# Finding the biaxial strain in its plane at which AlGe2SbS5 (single layer) reaches a target band gap

The band gap of AlGe2SbS5 (single layer) should come to 0.646 eV, within 0.020 eV. Calculations in Quantum ESPRESSO with RPBE show at which biaxial strain in its plane this happens. All structures were relaxed with PBEsol before these calculations. Runs are possible only at -1.6, -0.8, 0, +0.8 and +1.6 %.

The first run, at −0.8 %, gives 0.494 eV. The value is too low. To learn which way it moves, we run at 0 % as well and obtain 0.643 eV. This lies within the tolerance, so the search ends after two runs.